Target: a density of 8.33 g/cm³ for FeGe2 (I4/mcm), within 0.04 g/cm³. The pressure is varied. Runs use PBEsol in GPAW. Runs are available only at 0, 5, 10 and 20 GPa.

Run 1 at 0 GPa gives 8.06 g/cm³. The value so far is too low. Since pressure raises the density, the next setting is 5 GPa. It gives 8.31 g/cm³. This is within the tolerance. The search ends.